At which number of layers does the ionisation energy of SnO (Pmn2_1) come to 5.40 eV, within 0.03 eV? This is found out here by a series of calculations with LDA, carried out in Quantum ESPRESSO. Before these calculations, the crystal structures had been relaxed with PBE+D3(BJ). The choice of settings is limited, since a run can be set up only at 1, 2, 3 and 4 layers.

The search is started at 1 layer, where 5.67 eV is obtained. The first run was made at an end of the range, and the value obtained was too high. Only the settings on one side therefore remain, so 3 layers is tried next. It gives 5.23 eV. Since the target falls between the values found at 1 layer and 3 layers, a setting between them is chosen next: 2 layers. This gives 5.40 eV. The difference from the target, 5.40 eV, is now within the tolerance, so the search can be ended.